## Finding the biaxial strain in the (001) plane that gives Zr2SiGeO8 (I-4) the wanted volume per atom

The question addressed here is at which biaxial strain in the (001) plane the volume per atom of Zr2SiGeO8 (I-4) reaches 10.431 Å³, within 0.010 Å³, and calculations with the chgnet package at the CHGNet 0.3.0 level are used to answer it. Calculations are available only at -3, -2, -1 and 0 %, so the answer has to be drawn from these settings.

Starting at 0 %, one obtains 10.524 Å³.

The result so far was too high, and since stretching a crystal usually gives it more volume, the next run used −1 %, which gave 10.431 Å³.

This value is within the tolerance of the target, so no further runs were needed, and the search was complete after two runs.